The aim is the strain along [111] under uniaxial stress at which the density of InP (zinc blende) comes to 4.754 g/cm³, within 0.005 g/cm³. The runs use Vashishta in LAMMPS 22 Jul 2025. Only the settings -2.4, -1.2, 0, +1.2 and +2.4 % can be computed.

A first calculation at +2.4 % returns 4.740 g/cm³.

The value so far is too low. Since stretching a crystal usually lowers its density, the next run uses 0 %, which gives 4.792 g/cm³.

A straight line through the two latest results meets the target near +1.8 %, so the next run uses +1.2 % and gives 4.766 g/cm³.

The search ends without a match. The neighbouring settings +1.2 % and +2.4 % give results on either side of 4.754 g/cm³, both outside the tolerance. +1.2 % comes closest, with 4.766 g/cm³. Linear interpolation puts the target at about +1.8 %.